Among 9 aluminium interstitials in crystals that contain arsenic, a crystal with a defect formation energy of 3.6 eV within 0.1 eV is sought. The defect formation energy is calculated for one candidate at a time, with PET-OMat-S in UPET. Values of maximum shift of a host atom from earlier calculations are available for all candidates. They are given below.

| candidate | crystal structure | defect | max. shift of a host atom (Å) |
|---|---|---|---|
| AlGaAsN | P3m1 | Al interstitial, cell of 37 atoms | 1.431 |
| AlGa2As3 | P-4m2 | Al interstitial, cell of 25 atoms | 1.830 |
| Al3AsP2 | Cm | Al interstitial, cell of 25 atoms | 0.227 |
| AlGa2As2N | Pm | Al interstitial, cell of 25 atoms | 1.110 |
| Al2GaAs3 | P3m1 | Al interstitial, cell of 37 atoms | 0.110 |
| AlInAsP | R3m | Al interstitial, cell of 29 atoms | 0.595 |
| AlAs | wurtzite | Al interstitial, cell of 49 atoms | 0.109 |
| Al4AsP3 | R3m | Al interstitial, cell of 49 atoms | 0.194 |
| Al3Sb2As | P3m1 | Al interstitial, cell of 37 atoms | 0.119 |

The choice is guided by earlier results for aluminium interstitials in crystals that contain arsenic, in which a larger maximum shift of a host atom mostly came with a lower defect formation energy. A value of 2.0 eV is calculated for the first candidate, the Al interstitial in Al3Sb2As. A smaller maximum shift of a host atom is sought because the last value is too low. The candidate the Al interstitial in AlAs (0.109 Å) is taken and gives 3.5 eV. The crystal sought is thereby found, and no further candidates are examined.